Finding a target Debye temperature among crystals that contain aluminium

Among 16 crystals that contain aluminium, we want one whose Debye temperature is 697 K, within 20 K. The Debye temperature is calculated for each candidate in turn, with PET-OMAD-S in UPET. We already have the mean nearest-neighbour distance of every candidate from earlier calculations. The table sums it up.

| candidate | structure | mean nearest-neighbour distance (Å) |
|---|---|---|
| NbAl7Rh3W | P312 | 2.6652 |
| AlGa3SbP3 | R3m | 2.3828 |
| Ta2NbAl2W3 | C2 | 2.5881 |
| GaAlN2 | P3m1 | 1.9094 |
| Al3Sn | P6_3/mmc | 2.9068 |
| ScAlN2 | P3m1 | 1.9405 |
| TiAl4 | I4/mmm | 2.8008 |
| ScAl2B5P8 | Cm | 2.0662 |
| Al2In3SbP4 | Cm | 2.4607 |
| ZrTa3Al2C2 | P3m1 | 2.3484 |
| Al4Sb3As | P3m1 | 2.5856 |
| AlCuAg | C2/m | 2.6348 |
| AlGa4Sb5 | I-4m2 | 2.6483 |
| AlGa2InP4 | P-4m2 | 2.3876 |
| AlGaCu | Pmmm | 2.4914 |
| Sc2AlIn5 | I4/mmm | 3.0995 |

Earlier work on crystals that contain aluminium gives a useful rule of thumb: larger mean nearest-neighbour distance, mostly lower Debye temperature. That is what steers the next pick. First up is AlCuAg, with a Debye temperature of 321 K. We fell short, so the next pick has a smaller mean nearest-neighbour distance. That is GaAlN2, with 1.9094 Å, giving 706 K. The search is done, since this crystal is the match. Total: two runs.